The task is to find, among 12 crystals that contain nitrogen, one whose minimum direct gap equals 1.947 eV to within 0.100 eV. Candidates are calculated one after another with PBEsol, using the unnamed code. Each candidate's mean nearest-neighbour distance is known from earlier work of this kind and is shown in the following table.

```
candidate     structure  mean nearest-neighbour distance (Å)
Al2GaB2N5           R3m                               1.6964
MgTiN2             R-3m                               2.1017
Sc3InN4            Pmmm                               2.2349
AlGaInN3             Cm                               1.9420
YSc8Ga2InN12       C2/m                               2.2026
GaAl3N4             R3m                               1.8987
ZrHf2Sn3N8           P1                               2.0425
Sc2GaInN4        P2_1/m                               2.1940
Ge3N4             Fd-3m                               1.9252
GaInN2            P-3m1                               2.0679
Ta3Al3N8             Pm                               1.9024
Sc2AlIn2N5         C2/m                               2.1722
```

Among crystals that contain nitrogen, previous calculations indicate that a larger mean nearest-neighbour distance usually goes with a smaller minimum direct gap. This trend informs which candidate to examine next.

The first calculation, for Sc2GaInN4, yields 1.371 eV.

With the value below the target, MgTiN2 is chosen for its smaller mean nearest-neighbour distance of 2.1017 Å. Its result is 1.437 eV.

Too low, then. Moving to a smaller mean nearest-neighbour distance leads to ZrHf2Sn3N8 (2.0425 Å), for which the calculation returns 1.178 eV.

Here the rule of thumb fails: ZrHf2Sn3N8 moves the result away from the target, showing that the mean nearest-neighbour distance does not tell the whole story. The search carries on. Since the value is too low, the next candidate should have a smaller mean nearest-neighbour distance. Ta3Al3N8, with 1.9024 Å, gives 1.970 eV.

That matches the target of 1.947 eV, so this crystal is the one being looked for.